This search looks for the biaxial strain in the (001) plane that brings the mean nearest-neighbour distance of AlInSbAs (Pmm2) to 2.6019 Å. A deviation of up to 0.0020 Å is accepted. All runs use PBE in GPAW 26.7.0. The set of possible settings was limited to -1.2, 0, +1.2 and +2.4 %.

Run one is at 0 %, with a result of 2.6128 Å. The result so far is too high. It is known that stretching a crystal usually moves its atoms apart. The next run therefore uses -1.2 %. It gives 2.6011 Å. The tolerance is met, and the search stops after two runs.